We search 9 crystals that contain boron for a minimum optical phonon frequency of 39.9 cm⁻¹, within 5.0 cm⁻¹, and calculate the minimum optical phonon frequency for one candidate at a time with PET-MAD-S 1.6 in UPET 0.3.1.

The following table shows the bulk modulus of the candidates, which earlier calculations provide.

| candidate | structure | bulk modulus (GPa) |
|---|---|---|
| Na2AlBC2 | P-6m2 | 99.37 |
| HfVB2 | Pmc2_1 | 200.07 |
| B4Sb2AsP | P3m1 | 127.59 |
| W2SiB | P-6m2 | 241.74 |
| GaB4As2N3 | R3m | 187.90 |
| Mg2B | rutile | 58.25 |
| BaB6 | Pm-3m | 144.71 |
| NbVBC | P3m1 | 255.34 |
| InBSbP | P3m1 | 77.17 |

Earlier results for crystals that contain boron show that those with a higher bulk modulus mostly have a higher minimum optical phonon frequency. I use this to guide the choice.

1. For the first candidate, NbVBC, we obtain 245.3 cm⁻¹.
2. To bring the result down, we look for a crystal with a lower bulk modulus. Mg2B, at 58.25 GPa, gives 36.5 cm⁻¹.

That is close enough to 39.9 cm⁻¹, and the search ends with this crystal.